Finding the biaxial strain in the (010) plane that gives ZrTiO4 (P2/c) the wanted mean nearest-neighbour distance

I looked for the biaxial strain in the (010) plane at which ZrTiO4 (P2/c) has a mean nearest-neighbour distance of 1.9178 Å, allowing 0.0010 Å either way, using SevenNet-l3i5 in SevenNet. Runs are possible only at the following settings: -3, -2, -1 and 0 %.

At 0 %, the first calculation gave 1.9403 Å.

It is known that stretching a crystal usually moves its atoms apart. As the value was too high, the next run used −2 %, and the result was 1.9245 Å.

Drawing a straight line through the last two results, one arrives at about −2.8 %. The closest setting available is −3 %, and it gave 1.9177 Å.

As this is within the tolerance, no further runs were needed. The search took three runs in total.

The runs described above are listed below in the order in which they were made.

```
strain (%)	mean nearest-neighbour distance (Å)
0	1.9403
-2	1.9245
-3	1.9177
```